The question is at which pressure the mean nearest-neighbour distance of LiScS2 (R-3m) reaches 2.5822 Å, within 0.0040 Å. I answered it with PET-OMat-S calculations in UPET. My runs are limited to 0, 2, 4 and 8 GPa, with nothing in between.

First I tried 0 GPa. That gives 2.6048 Å. At this point the value is too high. Since pressure usually brings the atoms closer together, I moved to 4 GPa, which gave 2.5614 Å. Linearly, the last two runs point to about 2.1 GPa. I used 2 GPa, the nearest available setting, which comes out at 2.5814 Å. This is close enough to 2.5822 Å, so no further runs were needed.

For reference, this is the full list of runs, in the order they were done.

\begin{tabular}{lr}
\hline
pressure (GPa) & mean nearest-neighbour distance (Å) \\
\hline
0 & 2.6048 \\
4 & 2.5614 \\
2 & 2.5814 \\
\hline
\end{tabular}